### Working out the pressure needed for a given volume per atom in Se (C2/m)

We used GPAW 26.7.0 with PBE to work out which pressure gave Se (C2/m) a volume per atom of 22.0 Å³, allowing 0.1 Å³ either way. Only the settings 0, 1.5, 3, 4.5 and 6 GPa are admissible for the calculations.

At 0 GPa, the starting point, the calculation gave 23.1 Å³.

Since pressure lowers the volume per atom, and our value was too high, we went to 3 GPa next. It came out at 22.0 Å³. This was close enough to 22.0 Å³, so no further runs were needed.